We look among 12 crystals of three elements for one with a mean nearest-neighbour distance of 2.4649 Å, to within 0.0300 Å. Each candidate is calculated separately with PBEsol in VASP. The candidates and their known mean atomic mass are listed below.

| candidate | structure | mean atomic mass (u) |
|---|---|---|
| CaRu4Sb12 | Im-3 | 112.1 |
| ScNiBi | half-Heusler | 104.2 |
| VMoC | P3m1 | 53.0 |
| Li2CuAs | Heusler | 38.1 |
| Li2PtH4 | I4/mmm | 30.4 |
| MoSiGe | P4/mmm | 65.6 |
| LiTlCo2 | P6_3/mmc | 82.3 |
| MnBO3 | R-3c | 22.7 |
| ZrV2C3 | Immm | 38.2 |
| Ni4Si3Ge | Amm2 | 49.0 |
| Ti2TaCo6 | C222 | 70.0 |
| NaTlO | P4/nmm | 81.1 |

Earlier results for crystals of three elements show that those with a higher mean atomic mass mostly have a larger mean nearest-neighbour distance. We use this to guide the choice of the next candidate.

Run 1: VMoC, giving 2.0393 Å. That is below the target, so the next candidate should have a higher mean atomic mass: LiTlCo2, whose mean atomic mass is 82.3 u. It gives 2.4447 Å. This crystal falls within the tolerance of the target, so the search ends with it.